Pressure as a handle on the lattice parameter c of Ba2CuS3 (P-6)

The question is at which pressure the lattice parameter c of Ba2CuS3 (P-6) reaches 4.5147 Å, within 0.0300 Å. I answered it with CHGNet 0.3.0 calculations in the chgnet package. The calculations can only be done at 0, 1.5, 3 and 6 GPa. Any answer has to come from that set.

Starting at 0 GPa, the result is 4.6897 Å. As the value is too high and pressure usually shortens the lattice parameters, the search shifts to 3 GPa. That run gave 4.4026 Å.

A straight-line fit to the last two runs points to about 1.8 GPa. The nearest setting is 1.5 GPa, with a result of 4.5325 Å. That sits within the tolerance of the target, so no further runs are needed. Total: three runs.